Task: find the share of N replaced by P at which BN (zinc blende) has a density of 3.5 g/cm³ ± 0.1 g/cm³, using PBEsol in ABINIT. Calculations are limited to the settings 0, 25, 50, 75 and 100 %.

Starting point: 100 %, giving 3.0 g/cm³. Since the first run, at an extreme setting, came out too low, the search can only move in one direction. 75 % is next and yields 3.1 g/cm³. The value moved toward the target without reaching it. Going further, to 50 %, gives 3.2 g/cm³.

The change helped but was not enough. At 25 %, further along, the result is 3.3 g/cm³. Right direction, too small a step. The next run is further on, at 0 %, and gives 3.5 g/cm³. That meets the target 3.5 g/cm³ within the tolerance. Search complete after five runs.